At which biaxial strain in the (001) plane does the volume per atom of NaAgSe (P4/nmm) come to 20.68 Å³, within 0.04 Å³? We answer this with PBE+D3(BJ) calculations in GPAW. Runs are available at -1.5, -0.75, 0, +0.75 and +1.5 % and at no other setting.

We start at 0 % and obtain 20.87 Å³. It is known that stretching a crystal usually gives it more volume. As the present result is too high, the search continues with -0.75 % and finds 20.70 Å³. The value is close enough to the target, so the search concludes after two runs.